Target: band gap of 2.9 eV ± 0.1 eV among 12 crystals that contain nitrogen. Candidates are calculated one by one with r2SCAN+D3(BJ) in GPAW.

The table lists the volume per atom of each candidate, taken from earlier calculations.

| candidate | structure | volume per atom (Å³) |
|---|---|---|
| GaN | zinc blende | 11.61 |
| AlBN2 | Pmm2 | 11.60 |
| AlB7N8 | P-6m2 | 9.81 |
| Li9PN2 | R-3m | 13.40 |
| Ga2AsN | P-4m2 | 16.44 |
| Ca2N | R-3m | 23.58 |
| AlGaIn2N4 | Pm | 13.11 |
| ZnSnN2 | P-6m2 | 14.43 |
| AlN | rock salt | 8.18 |
| InBPN | P-6m2 | 17.31 |
| Al4PN3 | P-6m2 | 18.05 |
| AlB3PN3 | Pmm2 | 11.33 |

The choice of candidates follows a trend seen earlier for crystals that contain nitrogen. Those with a larger volume per atom mostly have a smaller band gap.

1. Starting with ZnSnN2: 0.0 eV.
2. The result is too low. Moving to a smaller volume per atom, AlN at 8.18 Å³ gives 5.5 eV.
3. A linear estimate puts the target at a volume per atom of about 11.13 Å³. AlB3PN3 comes nearest with 11.33 Å³ and yields 1.8 eV.
4. From the last two results on a straight line, the target lies at about 10.39 Å³ in volume per atom. The run on AlB7N8 (9.81 Å³) gives 2.9 eV.

The result is close enough to 2.9 eV, and the search ends with this crystal.